The biaxial strain in the (0001) plane at which the band gap of Sn4TeS7 (R3m) reaches 0.87 eV, within 0.01 eV, is sought by calculations with HSE06 in VASP. The calculations were performed on structures relaxed in advance with PBEsol. Runs are possible only at the following settings: -1, 0, +1 and +2 %.

The first run, at +1 %, gives 0.97 eV. The value exceeds the target. Since the direction is not known from a single run, a second run is made at 0 %, giving 0.93 eV.

A straight-line estimate through the last two points gives about -1.5 %. The nearest available setting is -1 %, and it yields 0.87 eV. This is within the tolerance, and the search ends after three runs.